**The minimum direct gap of AlN (rock salt) as a function of shear strain between [001] and [110]**

Our task is to find the shear strain between [001] and [110] that brings the minimum direct gap of AlN (rock salt) to 5.351 eV, within 0.010 eV. Each trial is a calculation with PBEsol, run in VASP. Runs can only be made at 0, +1.2, +2.4 and +3.6 %.

We start at 0 %. The result is 5.653 eV.

The first setting tried was the outermost one available. The value it produced was too high. Only one direction is left open. The next run uses +1.2 % and returns 5.564 eV.

From the last two points, a straight line predicts the target at roughly +4.1 %. At +3.6 %, the nearest available setting, we get 5.356 eV.

This meets the target of 5.351 eV within the tolerance. The search took three runs.